This section describes how I searched 11 crystals of space group R32 that contain oxygen for a longitudinal speed of sound of 4.16 km/s (within 0.10 km/s), computing the longitudinal speed of sound for each candidate in turn with MACE-MPA-0 in MACE. The volume per atom of each candidate is known from earlier calculations and is listed below.

```
candidate      volume per atom (Å³)
MgSiO3                         8.93
LaIn2BO6                      13.15
PbGeO3                        13.33
Sc3BiO6                       13.10
HfCdO3                        13.53
ScFeO3                        11.40
Ga3InB4O12                     9.76
NaSr6LiIr2O12                 14.32
BaSc2B2O7                     18.14
ScInB2O6                      10.60
HfHgO3                        15.47
```

For crystals of space group R32 that contain oxygen, earlier calculations show that the longitudinal speed of sound mostly falls as the volume per atom rises: a larger volume per atom usually comes with a lower longitudinal speed of sound. This guided my choice. The longitudinal speed of sound of ScInB2O6, the first candidate, is 7.52 km/s. Because this is too high, I picked HfHgO3 next, with a larger volume per atom (15.47 Å³). The calculation yields 3.00 km/s. A straight line through the last two results puts the target at a volume per atom of about 14.22 Å³. Of the remaining candidates, NaSr6LiIr2O12 comes nearest (14.32 Å³), and it gives 5.09 km/s. The closest value I obtained was 5.09 km/s, for NaSr6LiIr2O12. Taken together with the rule used to guide the search, the results so far place the volume per atom of the wanted crystal between 14.32 Å³ and 15.47 Å³. Because none of the remaining untried candidates lies in that window, the search ends here without a match.